A hunt through crystals of space group R-3m that contain bromine for a given electronic permittivity

There are 14 crystals of space group R-3m that contain bromine to choose from. We want one with an electronic permittivity of 5.97, give or take 0.10. Each candidate is calculated in turn with PBEsol in VASP. Earlier calculations give the band gap of each candidate. The table lists them.

| candidate | band gap (eV) |
|---|---|
| Ca2PBr | 1.4 |
| Tl2BrCl | 1.9 |
| K2BrCl | 4.5 |
| Sr2BrN | 1.8 |
| Cs2BrCl | 4.5 |
| Na2BrCl | 4.2 |
| NaAgBr2 | 2.0 |
| Li4BrN | 1.7 |
| Sr2AsBr | 1.3 |
| K4BrCl3 | 4.5 |
| Ca2AuBrO2 | 2.8 |
| Sr2PBr | 1.4 |
| Sr2CuBrO2 | 2.4 |
| Ca2BrN | 2.3 |

For crystals of space group R-3m that contain bromine, earlier results point one way. When the band gap is larger, the electronic permittivity is mostly lower. That helps decide which candidate to try.

Sr2CuBrO2 comes first. It gives 3.90.

That is too low. So the next crystal should have a smaller band gap. We pick Sr2AsBr, with 1.3 eV. It gives 6.10.

The result is above the target. We turn to a crystal with a larger band gap: Ca2PBr, at 1.4 eV. Its result is 5.91.

That is close enough to 5.97. The search among the crystals ends here.